**Which of the crystals that contain indium has the wanted band gap**

Here, 11 crystals that contain indium are candidates, and the task is to find one whose band gap is 1.049 eV, within 0.040 eV. Band gap is calculated for each in turn with RPBE in VASP 6.6.1. Structures used here come from an earlier relaxation with PBE.

For every candidate, the mean atomic mass is known in advance:

| candidate | structure | mean atomic mass (u) |
|---|---|---|
| Y2InN3 | I4/mmm | 55.78 |
| Al2In6SbN7 | Cm | 60.17 |
| AlInO3 | R3c | 37.96 |
| In2Cu2Se3S | C2 | 78.21 |
| Ga2InAs2P | P3m1 | 72.51 |
| In2O3 | R-3c | 55.53 |
| AlInCdO4 | R3m | 45.46 |
| GaIn | I-4m2 | 92.27 |
| InAgSn | Cm | 113.80 |
| YAlIn2N4 | Cm | 50.19 |
| Ga2InN3 | I4/mmm | 49.38 |

In earlier results for crystals that contain indium, crystals with a higher mean atomic mass mostly show a smaller band gap, and the candidates are chosen accordingly.

Starting with YAlIn2N4, the band gap comes out as 0.735 eV.

Since the result is too low, AlInCdO4 is chosen for its lower mean atomic mass (45.46 u). It gives 1.056 eV.

This meets the target: AlInCdO4 gives 1.056 eV, after two runs.